I go through 14 crystals that contain silicon one by one, calculating the longitudinal speed of sound with MACE-MPA-0 in MACE 0.3.16, until one is within 0.100 km/s of 6.548 km/s.

I collect the volume per atom of each candidate from earlier calculations in the table below.

| candidate | structure | volume per atom (Å³) |
|---|---|---|
| V6NiSi | P-4m2 | 12.6 |
| FeSiAs | half-Heusler | 14.0 |
| CoRuSi2 | P2_1 | 12.1 |
| ZrHfSiGeSe8 | I-4 | 23.0 |
| TiSi2Ge4SnO16 | Pmm2 | 9.7 |
| LiInSi2O6 | Pmm2 | 10.6 |
| LuNbSi2O8 | I-4m2 | 11.2 |
| Si5Ge3C2 | Cm | 16.2 |
| CrCoRuSi | F-43m | 12.2 |
| Ti2V2Si3Ge | Pm | 14.2 |
| MoSiC2 | P-4m2 | 11.6 |
| Ba3Al3Si2Ge | R32 | 27.7 |
| ZrTa3Si4 | Cmc2_1 | 15.7 |
| HfSi4GeN8 | Pm | 11.9 |

Among crystals that contain silicon, a larger volume per atom has mostly gone with a lower longitudinal speed of sound in earlier results, so I let the volume per atom guide my choice.

I start with FeSiAs: 4.401 km/s. Since the value is too low, I pick LiInSi2O6, whose volume per atom is smaller at 10.6 Å³. Result: 7.063 km/s. Linear estimate: a volume per atom of about 11.3 Å³. Among the remaining crystals LuNbSi2O8 comes closest at 11.2 Å³. It gives 7.515 km/s. LuNbSi2O8 does not follow the guide: its result is further off. So volume per atom is not the only thing that matters, and I continue. Since the value is too high, I pick V6NiSi, whose volume per atom is larger at 12.6 Å³. Result: 6.504 km/s. This is the crystal I was looking for, and the search ends after four runs.